The question for Si3P4 (P6_3/m) is at which pressure its volume per atom reaches 21.09 Å³, within 0.03 Å³. We answer it with PBE+D3 calculations in GPAW. The settings available for runs are 0, 0.5, 1, 1.5 and 2 GPa, and only those.

At 0 GPa, the first result is 21.63 Å³.

So far the result is too high. We know that pressure lowers the volume per atom, so that points to 0.5 GPa as the next setting. It gives 21.49 Å³.

From the last two runs, a linear estimate lands at about 1.93 GPa. The closest setting we can use is 2 GPa. Result: 21.10 Å³.

Good enough: it is inside the tolerance band around 21.09 Å³, so no further runs are needed.